Crystals that contain oxygen screened for a target mean nearest-neighbour distance

Target: mean nearest-neighbour distance of 1.971 Å, within 0.010 Å, among 13 crystals that contain oxygen. Method LAK, program VASP, one candidate per run.

Known mean atomic masses of the candidates:

| candidate | mean atomic mass (u) |
|---|---|
| V4WMoO16 (C2) | 34 |
| AlBiO3 (cubic perovskite) | 57 |
| InCuO2 (R-3m) | 53 |
| TiO2 (rutile) | 27 |
| SnO2 (P4_2/mnm) | 50 |
| La2MgSiO6 (R-3) | 43 |
| RbAlO2 (Fd-3m) | 36 |
| TiO2 (P4_2/nmc) | 27 |
| TiO2 (Pbcn) | 27 |
| SrTiGa2O6 (R32) | 37 |
| LaFeO3 (cubic perovskite) | 49 |
| ScNbO4 (P-4m2) | 34 |
| WMoO6 (Fm-3m) | 47 |

In earlier results for crystals that contain oxygen, the mean nearest-neighbour distance is mostly larger where the mean atomic mass is higher. This was taken as a guide for the search among crystals that contain oxygen.

The first candidate is TiO2 (Pbcn). Its mean nearest-neighbour distance comes out as 1.898 Å. The value falls short of the target. A higher mean atomic mass is chosen, that of V4WMoO16 (34 u), giving 1.743 Å. Departure from the rule of thumb at V4WMoO16: the result moved away from the target. More than the mean atomic mass is involved. The search is continued. To raise the value, AlBiO3 is calculated (mean atomic mass 57 u, higher): 2.048 Å. From a straight line through the latest two points, a mean atomic mass of about 51 u is expected. SnO2 (50 u) is calculated next: 2.069 Å. The result for SnO2 moved away from the target, against the rule of thumb. The mean atomic mass is therefore not all that counts. The search is continued. Since the result is too high, La2MgSiO6 follows, its mean atomic mass being lower at 43 u. It gives 1.974 Å. This matches the target within the tolerance, and the search ends with this crystal.